Among 10 crystals of space group Pnma, which one reaches a formation energy of -0.742 eV/atom, within 0.080 eV/atom? Candidates are calculated one by one with PBE+U in VASP 6.6.1.

From earlier calculations, the volume per atom of each candidate is already known:

| candidate | volume per atom (Å³) |
|---|---|
| Gd3NiSn2 | 26.43 |
| CoPO4 | 11.66 |
| EuMgGa | 26.63 |
| LiMnAlO4 | 9.60 |
| VCoAgO4 | 12.41 |
| RbNa2FeO3 | 15.96 |
| LiYMnO4 | 13.01 |
| Lu2CoO4 | 13.88 |
| CaCrGeO4 | 13.88 |
| RbFeCu2O3 | 17.32 |

To pick the next candidate, it helps that earlier results for crystals of space group Pnma show the formation energy mostly rising with the volume per atom: a larger volume per atom tends to mean a higher formation energy.

First up is RbNa2FeO3, which gives -1.692 eV/atom. The value falls short, so the choice falls on RbFeCu2O3, which has a larger volume per atom of 17.32 Å³. It gives -1.083 eV/atom. To bring the value up, Gd3NiSn2 is next, as its volume per atom is larger (26.43 Å³). The result is -0.652 eV/atom. Unfortunately the search came up empty. What I have so far, combined with the rule used to pick candidates, says the wanted volume per atom lies between 17.32 Å³ and 26.43 Å³. None of the untried candidates falls in that range. Closest was Gd3NiSn2, at -0.652 eV/atom.